Target: a formation energy of −1.007 eV/atom, within 0.090 eV/atom. Candidates: 10 crystals that contain scandium. Each is calculated in turn with SevenNet-0 in SevenNet 0.13.0.

From earlier calculations, the candidates have the following values of mean nearest-neighbour distance.

<table>
<tr><th>candidate</th><th>structure</th><th>mean nearest-neighbour distance (Å)</th></tr>
<tr><td>LuSc7Te</td><td>P-6</td><td>3.0762</td></tr>
<tr><td>Sc2AgGeN4</td><td>P-6m2</td><td>2.0494</td></tr>
<tr><td>ScCuF4</td><td>R-3m</td><td>2.1606</td></tr>
<tr><td>ScHgF4</td><td>R-3m</td><td>2.2032</td></tr>
<tr><td>Y2Sc4AlIn3N10</td><td>C2</td><td>2.2237</td></tr>
<tr><td>Sc3AlO6</td><td>Cm</td><td>1.9794</td></tr>
<tr><td>YScTe2</td><td>R-3m</td><td>2.9682</td></tr>
<tr><td>ScNbPb2O6</td><td>P4/mmm</td><td>2.1713</td></tr>
<tr><td>ScTiC2</td><td>R-3m</td><td>2.2163</td></tr>
<tr><td>ScZrC2</td><td>R-3m</td><td>2.3529</td></tr>
</table>

For crystals that contain scandium, mean nearest-neighbour distance and formation energy mostly rise together: a larger mean nearest-neighbour distance, a higher formation energy. This guides which candidate comes next.

First candidate: ScNbPb2O6, with −2.247 eV/atom. The result is below the target. ScZrC2 has a larger mean nearest-neighbour distance (2.3529 Å) and is tried next. It gives −0.638 eV/atom. By a straight line through the two latest results, the target lies near a mean nearest-neighbour distance of 2.3113 Å. Y2Sc4AlIn3N10 is closest among the rest, at 2.2237 Å, and gives −1.123 eV/atom. Status: no match. Expected mean nearest-neighbour distance range: 2.2237 Å to 2.3529 Å, from the results so far and the search rule. Untried candidates in this range: none. Closest result: Y2Sc4AlIn3N10, with −1.123 eV/atom.